For BaSn2PbO6 (P4/mmm), the strain along [110] under uniaxial stress was sought at which the band gap equals 0.26 eV to within 0.01 eV, using SIESTA with PBE. The runs are restricted to the settings -3, -2, -1 and 0 %.

Starting at 0 % gave 0.18 eV.

The first run was made at the extreme end of the available settings, and its result was too low. Only settings on one side therefore remain, and −2 % was taken next. It gave 0.26 eV. The target of 0.26 eV is thereby met within the tolerance, and the search was stopped.